For SrHfTiPbO6 (Pmm2), the strain along [100] under uniaxial stress is sought at which the minimum direct gap equals 2.868 eV to within 0.007 eV. The calculations use PBEsol in Quantum ESPRESSO. Only the settings -3.6, -2.4, -1.2 and 0 % are available for runs.

The first run, at -3.6 %, gives 2.762 eV.

Since the first run was made at an extreme setting and returned a value that was too low, the search can continue in one direction only. The next run used -1.2 % and gave 2.869 eV.

This is within the tolerance, and the search ends here.

An interpolation between the runs places the exact target of 2.868 eV at about -1.22 %.